Calculations with PET-OMat-S, carried out in UPET, are used to find the share of W replaced by Mo that brings the lattice parameter c of WO3 (P6/mmm) to 3.859 Å, within 0.002 Å. Calculations are available only at the following settings: 0, 33.3, 66.7 and 100 %.

The search begins at 100 %, with a result of 3.816 Å. Too low a value at the very first setting, which lies at one end of the range, leaves settings on one side only. Of these, 33.3 % is tried next and gives 3.846 Å. The last two runs, joined by a straight line, point to roughly 4 %. 0 % is the closest setting available and yields 3.858 Å. Here the result is close enough to 3.859 Å to fall within the tolerance, which ends the search.